We want to find the strain along [0001] under uniaxial stress at which the maximum zone-centre phonon frequency without LO shift of Al2GaSb3 (P3m1) reaches 316.4 cm⁻¹, within 1.0 cm⁻¹. To answer this, we run calculations with PBE in VASP. For this question, the available settings are -2.4, -1.2, 0, +1.2 and +2.4 %, and we cannot compute any values in between.

We begin with a run at 0 %, which gives 313.5 cm⁻¹.

This is too low, and one run does not show which way to move, so we make a second run at +2.4 %. It gives 303.4 cm⁻¹.

We fit a straight line to the last two runs and find the target at roughly -0.7 %. Running at -1.2 %, the nearest available setting, gives 318.3 cm⁻¹.

Settings -1.2 % and 0 % sit next to each other, and their results enclose 316.4 cm⁻¹. Neither one is close enough, so the search ends without a match. The nearest result comes from -1.2 % (318.3 cm⁻¹). Interpolating linearly between them gives about -0.7 %.